# A search among crystals of space group C2/m that contain nitrogen for a given shear modulus

The question is which of the 11 crystals of space group C2/m that contain nitrogen reaches a shear modulus of 142.14 GPa within 3.00 GPa. Each candidate gets its own calculation with MACE-MPA-0 in MACE 0.3.16. The table below gives the formation energy of each candidate, taken from earlier calculations.

```
candidate   formation energy (eV/atom)
Y3Sc2AlN6                      −1.5597
ZrMo2N3                        −0.7005
Zr2HfN3                        −1.7769
Y3Sc2GaN6                      −1.4110
TaNb2CN2                       −0.8448
Hf6CN5                         −1.7253
Zr2Hf3TiN6                     −1.7711
Ti2NbVN4                       −1.3787
HfTiN2                         −1.7853
YScN2                          −1.7953
Y3Sc2InN6                      −1.4237
```

In crystals of space group C2/m that contain nitrogen, formation energy and shear modulus mostly move in opposite directions, according to earlier results. So a higher formation energy points to a lower shear modulus. This guides the choice.

The search starts with Zr2Hf3TiN6. The result is 132.96 GPa. That is too low. The next candidate has a lower formation energy. It is YScN2, at −1.7953 eV/atom, and it gives 141.02 GPa. This crystal meets the target of 142.14 GPa. The search stops here.